**Finding the pressure at which NiSi (Pnma) reaches a target change in volume per atom**

The task is to tune the pressure for NiSi (Pnma) until its change in volume per atom is -6.83 %, give or take 0.30 %. Each run is a PBEsol calculation in the unnamed plane-wave code. Runs are possible only at 5, 10, 15 and 20 GPa.

At 20 GPa, the first run gives -8.68 %. As the first run was made at an end of the range and fell short, there is just one direction left to explore. Trying 15 GPa gives -6.84 %. This meets the target of -6.83 %. The search took two runs.